**Screening crystals that contain chlorine for a given band gap**

This section searches 12 crystals that contain chlorine for a band gap of 3.471 eV, with a tolerance of 0.200 eV. The band gap of each candidate is computed in turn with SIESTA 5.4.2 at the PBE level.

The following table gives the formation energy of every candidate. These values come from earlier calculations.

| candidate | structure | formation energy (eV/atom) |
|---|---|---|
| Cs2SnPbI3Cl3 | Pmmm | -1.44 |
| ZrTaCl6 | Fm-3m | -1.45 |
| LiCl | rock salt | -1.97 |
| Mn2PCl | R-3m | -0.48 |
| LiInTl2Cl6 | P-3m1 | -1.47 |
| MgVPCl | P4/mmm | -0.55 |
| Rb2PdCl4 | P4/mmm | -1.67 |
| Ba4ICl3F4 | I4mm | -3.50 |
| Tl3Br2Cl | P-6m2 | -1.05 |
| Sr2CuI2Cl4 | I4/mmm | -1.69 |
| Y4Br3ClO4 | I4mm | -3.13 |
| K2BrClO6 | Cm | -0.76 |

The choice was guided by earlier results for crystals that contain chlorine, in which a higher formation energy mostly comes with a smaller band gap.

1. The first candidate is LiCl, with a band gap of 6.249 eV.
2. The value exceeds the target. Next is K2BrClO6, whose formation energy is higher, at -0.76 eV/atom. The result is 3.557 eV.

The target is met by K2BrClO6, with a value of 3.557 eV.